One at a time, candidates from 12 crystals that contain cobalt are calculated with PBEsol in VASP until one shows a volume per atom of 10.881 Å³, within 0.200 Å³. The following table gives the known mean atomic mass of every candidate.

```
candidate    structure  mean atomic mass (u)
Co2Ni2Cu          Immm                    60
Zr2HfCo6Si6       C2/m                    59
MnCo              R-3m                    57
Co4Rh             R-3m                    68
Fe2CoPd           R-3m                    69
CoNiGe4         P4/mmm                    68
CoCu            P4/nmm                    61
CoRu3Si8          Pmmm                    49
Fe5Co2            C2/m                    57
CoNi             Fd-3m                    59
KYCo2O6         P4/mmm                    34
CoCu2PbSe4       I-42m                    89
```

Previous results for crystals that contain cobalt show mean atomic mass and volume per atom rising mostly together, those with a higher mean atomic mass having a larger volume per atom. This guides the selection.

1. The search starts with Fe2CoPd, which gives 12.130 Å³.
2. The result is too high. The next candidate therefore has a lower mean atomic mass: CoCu, at 61 u, which gives 10.857 Å³.

This crystal meets the target, and the search ends after two runs.